We look for a crystal with a minimum direct gap of 4.755 eV, give or take 0.100 eV, among 13 crystals of four elements. Each candidate is calculated in turn with PBE in VASP. The table below gives the mean nearest-neighbour distance for each candidate, taken from earlier calculations.

```
candidate,structure,mean nearest-neighbour distance (Å)
Mg4SiSnO8,F-43m,1.8874
Al2Ga2AsP3,Fmm2,2.3939
TlBiSeS,C2/m,2.9845
NaScSn2O6,I-42m,2.1324
Al6Sb2AsP3,C2,2.4627
TiCdCu2Te4,I-42m,2.6487
ScAl5Ga2N8,P-42m,1.9294
LaLu2YO6,P4/mmm,2.2678
Y2HfSiO7,Cm,1.8630
ZrHfTi2O8,P422,1.9314
InGaZnO4,Imma,2.0511
Y2ZrS2N2,P-6m2,2.4608
AlGaAg2O4,P-3m1,2.0173
```

In crystals of four elements, as earlier results show, the minimum direct gap mostly decreases as the mean nearest-neighbour distance becomes larger. This served as our guide in the search.

1. The search begins with ScAl5Ga2N8. Its minimum direct gap is 3.295 eV.
2. The last result falls short, so we go to Y2HfSiO7, where the mean nearest-neighbour distance is smaller (1.8630 Å). The calculation gives 4.768 eV.

This crystal is the one the search was after. Finding it took two runs in total.